## Screening crystals that contain gallium for a target band gap

The search covers 11 crystals that contain gallium for a band gap of 1.77 eV, within 0.07 eV. Each candidate is run separately with r2SCAN in VASP 6.6.1. All crystal structures had been relaxed with another method, PBEsol, before these runs. Already known for all candidates is the mean atomic mass:

| candidate | structure | mean atomic mass (u) |
|---|---|---|
| GaAs | Pa-3 | 72.3 |
| LiGaSe2 | Ima2 | 58.7 |
| Al3GaSbAs3 | R3m | 62.1 |
| ScGaN2 | Pmc2_1 | 35.7 |
| Al7GaP8 | R3m | 31.6 |
| Ga3InAs4 | P-43m | 78.0 |
| Ga3SbTe3Se3 | Cm | 95.1 |
| AlGa4InAs6 | Cm | 72.5 |
| Al5GaAs6 | Pmm2 | 54.5 |
| AlGa4As4P | R3m | 63.7 |
| Al2Ga2BiAs3 | Fmm2 | 78.4 |

For crystals that contain gallium, earlier results suggest that the band gap is mostly smaller where the mean atomic mass is higher, so the choice follows the mean atomic mass. The first candidate, GaAs, gives 0.00 eV. Since the result falls short of the target, the next candidate is chosen with a lower mean atomic mass. This is Al7GaP8, with a mean atomic mass of 31.6 u, and its calculation yields 1.82 eV. The result for Al7GaP8, 1.82 eV, lies close enough to 1.77 eV. This took two runs.